### Searching crystals of four elements for a wanted effective electron mass

This search covers 11 crystals of four elements. The target is an effective electron mass of 0.158 mₑ, within 0.020 mₑ. We run LDA in VASP 6.6.1 for one candidate at a time. Before these calculations, the structures were relaxed with a different method, r2SCAN.

The table below shows the band gap for each candidate. These values come from earlier calculations.

| candidate | structure | band gap (eV) |
|---|---|---|
| Cs2SnPbF6 | P4/mmm | 1.8 |
| Mg2AlAgS4 | I-42m | 2.2 |
| TaNbH2O6 | R-3 | 2.0 |
| HfZn2SiO6 | R3 | 3.4 |
| Cd12TeSeS10 | P1 | 0.5 |
| BeCd4Te3Se2 | Cm | 0.4 |
| TaNbAg2O6 | R-3 | 1.4 |
| Sr3HfTiO7 | I4mm | 1.8 |
| Cu2B2SeS3 | C2 | 1.5 |
| K3NaTe2O6 | P-3 | 3.5 |
| Zn5TeSe3S | Imm2 | 0.9 |

This rule holds for crystals of four elements in earlier results: if the band gap is larger, the effective electron mass is mostly larger too. It guides the search.

The first candidate is Cu2B2SeS3. The calculation gives 0.435 mₑ. This is too high. So we pick a crystal with a smaller band gap: Cd12TeSeS10, with 0.5 eV. It gives 0.083 mₑ. A linear estimate from the last two results gives a band gap of about 0.7 eV. Among the crystals left, Zn5TeSe3S is nearest, at 0.9 eV. It gives 0.088 mₑ. Too low. We move to a larger band gap and choose TaNbAg2O6, whose band gap is 1.4 eV. The result is 0.418 mₑ. We made four runs toward the target of 0.158 mₑ. None of them found the wanted crystal. By the search rule and these results, its band gap should be between 0.9 eV and 1.4 eV. There is no untried candidate in this range. The closest was Zn5TeSe3S, with 0.088 mₑ.